For ZrHfTi2Si2Ge2 (Pm), which biaxial strain in the (100) plane gives a density of 7.16 g/cm³, within 0.02 g/cm³? We answer this with calculations in MACE, using MACE-MPA-0. Only the settings -3, -2, -1 and 0 % are available for calculation.

Starting at -1 %, we obtain 7.13 g/cm³. The current value is too low. It is known that stretching a crystal usually lowers its density, so the appropriate next step is -2 %, for which the value is 7.21 g/cm³. The search ends without a setting that fits. Between -2 % and -1 %, which sit next to each other among the available settings, the results bracket 7.16 g/cm³ but both miss the tolerance. The nearer one is -1 %, giving 7.13 g/cm³, and a straight-line estimate places the target at about -1.4 %.